For PbO2 (rutile), which strain along [110] under uniaxial stress gives a maximum zone-centre phonon frequency without LO shift of 571.23 cm⁻¹, to within 0.80 cm⁻¹? Calculations with PBE, run in Quantum ESPRESSO 7.5, will tell us. The runs are restricted to -0.8, 0, +0.8 and +1.6 %, and no other settings can be used.

At 0 %, the first calculation gives 577.01 cm⁻¹.

This lies above the target, and one point alone does not tell us which way to move. At +0.8 % we obtain 571.44 cm⁻¹. The target of 571.23 cm⁻¹ is met within the tolerance, and the search ends here.